The goal is a lattice parameter a of 3.2672 Å for BeS (wurtzite), within 0.0090 Å. We vary the pressure and calculate with PET-OMat-S in UPET. Calculations are available only at 0, 5, 10 and 20 GPa.

At 0 GPa, the result is 3.4416 Å.

So far the value is too high. The next setting is 5 GPa, chosen because pressure usually shortens the lattice parameters. It gives 3.3849 Å.

The last two runs suggest, by a straight line, about 15.4 GPa. The closest setting we can use is 20 GPa. It yields 3.2633 Å.

The tolerance is met, and the search ends here.